Finding, among films that contain yttrium, a crystal that meets a required ionisation energy

Which of 16 films that contain yttrium has an ionisation energy of 8.73 eV, within 0.20 eV? Calculations with PBE in SIESTA 5.4.2 answer this, one candidate at a time. For each of the candidates, the band gap has been determined in previous calculations. The values are as follows.

```
candidate         crystal structure                     film  band gap (eV)
Y2ScGaN4(11-20)                   –   8 Å, Ga at the surface            1.3
LuYV2O8(100)                  I-4m2                    3.6 Å            3.2
LaYO3(11-20)                   P3m1                    7.6 Å            3.3
Y2ScBiN4(11-20)                   –   8 Å, Bi at the surface            1.4
YInP2(11-20)                   R-3m                    4.0 Å            1.1
YAl3N4(010)                      Cm                    8.2 Å            2.0
Y2ScAlN4(11-20)                 R3m                    4.9 Å            0.4
Y2Pt2BiSb(11-20)                R3m                    4.7 Å            0.3
YSc2GaIn2N6(110)                  –  10 Å, Ga at the surface            0.4
YSc2InN4(100)                 I-4m2                   11.7 Å            0.9
Y2ScInN4(100)                 I-4m2                    4.8 Å            1.1
Ba2YTaO6(110)                 Fm-3m                   12.0 Å            2.7
YNbO4(010)                     C2/c                    5.5 Å            4.0
YF3(10-10)                    P-3m1                   10.2 Å            7.0
YSc2AlIn2N6(110)                  –  10 Å, Al at the surface            0.5
YOF(0001)                      R-3m                   12.5 Å            4.5
```

Earlier results for films that contain yttrium show that those with a larger band gap mostly have a higher ionisation energy as well, and this guides the choice among the candidates.

1. For the first candidate, Y2ScAlN4(11-20), the ionisation energy is found to be 2.97 eV.
2. The value is below the target, and the next candidate is therefore YF3(10-10), whose band gap of 7.0 eV is larger. Its result is 8.69 eV.

With this value inside the tolerance, the crystal in question has been found.